We searched 13 crystals that contain germanium for a crystal whose minimum direct gap equals 5.642 eV to within 0.200 eV, calculating one candidate at a time with rSCAN in GPAW. Before the properties were calculated, each structure had been relaxed at the r2SCAN level. For all candidates, the mean atomic mass had been determined previously. The values are listed below.

```
candidate	structure	mean atomic mass (u)
SiGe3	P-4m2	61
Hf3Ge3N8	P-6	62
MgCu2GeSe4	I-42m	67
Ge3Te2Se	P-3m1	92
HfSiGeO6	P2	42
Si7Ge	Amm2	34
Si3GeO8	Fmm2	24
Si2GeO6	C222	25
Si7Ge	P-43m	34
Si7Ge	Pm	34
Si2GeSnO8	C2	31
ZrSiGeO6	P2	32
SiGe2	Pm	58
```

For crystals that contain germanium, previous results indicated that a higher mean atomic mass was mostly accompanied by a smaller minimum direct gap. This trend was used to choose the next candidate.

A first calculation for ZrSiGeO6 yielded a minimum direct gap of 5.272 eV.

Since the value fell short of the target, the next candidate had a lower mean atomic mass. This was Si2GeO6 (25 u), which gave 5.448 eV.

With this result, the crystal that was looked for had been found.